The goal is to find, among 15 crystals of space group Cm that contain phosphorus, a crystal with a bulk modulus of 47 GPa. A deviation of 3 GPa is accepted. The bulk modulus of each candidate is computed separately with PET-MAD-S 1.6 in UPET. Earlier calculations provide one formation energy per candidate. The table lists these values.

\begin{tabular}{lr}
\hline
candidate & formation energy (eV/atom) \\
\hline
AlGa2P2N & -0.5552 \\
Al3Ga2InPN5 & -0.7460 \\
In3BAs2P2 & -0.1281 \\
Ga5AsPN3 & -0.3551 \\
AlInBP3 & -0.3228 \\
Al4SbAsP2 & -0.5277 \\
Ga3SbAsP & -0.3665 \\
Al3Ga3AsP5 & -0.6090 \\
TaAsP & -0.6227 \\
MoAsP & -0.3907 \\
AlGaIn3P5 & -0.4587 \\
In2SbP & -0.2681 \\
Al5SbAs3P3 & -0.4485 \\
In4BiSbP2 & -0.1887 \\
In7AsP6 & -0.3749 \\
\hline
\end{tabular}

Earlier results indicate a rule for crystals of space group Cm that contain phosphorus. Those with a higher formation energy mostly show a lower bulk modulus. The search relies on this rule.

We start with Al4SbAsP2. The calculation gives 67 GPa.

The value is above the target. The next candidate needs a higher formation energy. AlGaIn3P5 has -0.4587 eV/atom and gives 69 GPa.

Contrary to expectation, AlGaIn3P5 moved the result away from the target. The formation energy is only a rough guide. Since the result exceeds the target, the next candidate has a higher formation energy. We take Ga3SbAsP (-0.3665 eV/atom) and find 62 GPa.

A straight line through the last two results puts the target at a formation energy of about -0.1689 eV/atom. Of the crystals left, In4BiSbP2 comes nearest with -0.1887 eV/atom, and it gives 48 GPa.

This is the crystal that was looked for. No further candidates need to be checked.